The biaxial strain in the (0001) plane is varied until the maximum atomic spin moment of Nb6Co7 (R-3m) comes to 1.14 μB, within 0.03 μB. The runs use PBEsol in GPAW. Only 0, +1, +2 and +3 % are possible as settings for the runs.

The search starts at 0 %. The result is 0.61 μB. The first run used a setting at one end of the range, and its result was too low. Only settings on one side of it remain. The next run uses +1 % and gives 0.86 μB. A linear estimate from the last two runs points to about +2.1 %. The closest setting on offer is +2 %. It gives 1.02 μB. By a linear estimate from the last two runs, the target lies at about +2.7 %. The next run uses the nearest setting, +3 %, and gives 1.15 μB. This is within tolerance: 1.15 μB at +3 %. The search stops here, after four runs.